To find the biaxial strain in the (001) plane at which the static permittivity of Al3BN4 (P-43m) comes to 10.59 (within 0.04), I did a series of PBEsol calculations with VASP. Only 0, +1.2, +2.4 and +3.6 % are available as settings for these runs.

The run at 0 % came first, with 9.79.

Because the starting run was at the edge of the settings and fell short, the candidates narrowed to one side. Running +1.2 % gave 10.00.

The last two runs, joined by a straight line, point to roughly +4.6 %. I used +3.6 %, the closest available, and it gave 10.60.

With that, the target of 10.59 is met within the tolerance, and the search is done.